Aim: to find the strain along [0001] under uniaxial stress at which the density of MnGeO3 (R-3) reaches 5.590 g/cm³, within 0.005 g/cm³. Method: PBEsol calculations in GPAW 26.7.0. Only the settings -2, -1, 0, +1 and +2 % are available for the calculations.

Run 1, at +1 %, gives 5.545 g/cm³. At this stage the result is too low, and stretching a crystal usually lowers its density. Setting 0 % is therefore run next. It gives 5.573 g/cm³.

Drawing a straight line through the two latest results puts the target near -0.6 %, so the next run is at -1 %. It gives 5.600 g/cm³. No setting meets the tolerance. The target of 5.590 g/cm³ lies between the results for the neighbouring settings -1 % and 0 %, but neither result is close enough. The nearer is -1 %, with 5.600 g/cm³. A straight line between the two results reaches the target at about -0.6 %.